Among 13 crystals of space group P3m1 that contain germanium, we search for one with a maximum zone-centre phonon frequency without LO shift of 381.75 cm⁻¹, within 20.00 cm⁻¹, calculating each candidate in turn with SevenNet-0 in SevenNet 0.13.0. Earlier calculations already give the mean nearest-neighbour distance of each candidate, listed below.

```
candidate   mean nearest-neighbour distance (Å)
Zn3GeO4                                    2.00
Si7Ge3Sn2                                  2.43
MgZnGe2O4                                  2.03
SrAlGeH                                    2.11
GeSnCO                                     2.12
Si7Ge4SnC4                                 2.12
Si2Ge3Sn3                                  2.56
ZrHfGeO6                                   2.09
ZrSi5Ge3C3                                 2.09
Co3NiSiGe                                  2.34
SiGe4Pb3                                   2.66
Zn4SiGeO8                                  1.83
Si3Ge                                      2.39
```

The search draws on a trend in earlier results for crystals of space group P3m1 that contain germanium. Those with a larger mean nearest-neighbour distance mostly show a lower maximum zone-centre phonon frequency without LO shift.

The first candidate is Si7Ge3Sn2, and its maximum zone-centre phonon frequency without LO shift comes out at 418.89 cm⁻¹. To bring the value down, we try Si2Ge3Sn3, with a mean nearest-neighbour distance of 2.56 Å, which is larger. It returns 386.87 cm⁻¹. This crystal fits the target, and the search finishes after two runs.